Films that contain aluminium with a specified surface energy

This section searches 11 films that contain aluminium for a surface energy of 2.250 J/m² within 0.060 J/m², calculating one candidate after another with PET-OMAD-S+D3(BJ) in UPET 0.3.1. The table lists the mean nearest-neighbour distance of each candidate as obtained in earlier calculations.

| candidate | crystal structure | film | mean nearest-neighbour distance (Å) |
|---|---|---|---|
| AlGa2Sb3(100) | I-4m2 | 8.8 Å | 2.63 |
| AlAgSeS(010) | Cc | 12.2 Å | 2.33 |
| GaAlP2(11-20) | P3m1 | 7.6 Å | 2.32 |
| Al5InP6(010) | Cm | 5.9 Å | 2.35 |
| Al5AsP4(11-20) | R3m | 7.8 Å | 2.34 |
| Sc2AlInN4(11-20) | P3m1 | 6.9 Å | 1.97 |
| AlB2N3(100) | Imm2 | 8.2 Å | 1.57 |
| AlBN2(11-20) | P3m1 | 5.7 Å | 1.54 |
| Al5As2P3(11-20) | R3m | 3.9 Å | 2.33 |
| Al2GaInN4(010) | Cm | 8.1 Å | 1.89 |
| AlGaInAs3(010) | Imm2 | 6.2 Å | 2.48 |

The choice is guided by earlier results for films that contain aluminium, in which a larger mean nearest-neighbour distance was mostly accompanied by a lower surface energy. The first candidate is Sc2AlInN4(11-20), with a surface energy of 1.894 J/m². The value is below the target, which calls for a smaller mean nearest-neighbour distance. Al2GaInN4(010), at 1.89 Å, gives 2.231 J/m². The tolerance is met, and this crystal is the one looked for. The search took two runs.